This section follows a search among 11 crystals of four elements for a density of 9.87 g/cm³, within 0.20 g/cm³, in which the candidates are calculated one at a time with MACE-MPA-0 in MACE. Each candidate's mean atomic mass is known beforehand, as the following table shows.

```json
[
  {"candidate": "Li2TaSbO6", "structure": "P4/m", "mean atomic mass (u)": 41.26},
  {"candidate": "CsLaNb2O7", "structure": "P4/mmm", "mean atomic mass (u)": 51.78},
  {"candidate": "Ca4BiAsO", "structure": "I4mm", "mean atomic mass (u)": 65.74},
  {"candidate": "SrNb2Pb3O9", "structure": "P-3m1", "mean atomic mass (u)": 69.27},
  {"candidate": "Ti2SnCN2", "structure": "P3m1", "mean atomic mass (u)": 42.41},
  {"candidate": "Li2YScS4", "structure": "C2/m", "mean atomic mass (u)": 34.50},
  {"candidate": "ZrHf3C3O", "structure": "Pmmm", "mean atomic mass (u)": 84.84},
  {"candidate": "SnPb2Se2S", "structure": "P3m1", "mean atomic mass (u)": 120.52},
  {"candidate": "ZrHf2SiO8", "structure": "P-42m", "mean atomic mass (u)": 50.36},
  {"candidate": "Ba3ZrSn2O9", "structure": "P4/mmm", "mean atomic mass (u)": 58.98},
  {"candidate": "TaVCN", "structure": "Cm", "mean atomic mass (u)": 64.48}
]
```

Earlier results for crystals of four elements show that those with a higher mean atomic mass mostly have a higher density as well, and this guides the choice among the candidates.

The first candidate is Li2TaSbO6, whose density comes out as 5.90 g/cm³.

This is too low, so a crystal with a higher mean atomic mass comes next: ZrHf3C3O, whose mean atomic mass is 84.84 u. It gives 11.30 g/cm³.

A straight line through the last two results puts the target at a mean atomic mass of about 73.30 u. Of the candidates left, SrNb2Pb3O9 comes nearest, with 69.27 u, and it gives 7.00 g/cm³.

With the value of 11.30 g/cm³ for ZrHf3C3O as the nearest result, the search has reached its end. What has been computed so far, read together with the rule that shaped the search, requires a mean atomic mass between 69.27 u and 84.84 u. Among the candidates still untried, none has a mean atomic mass in that range.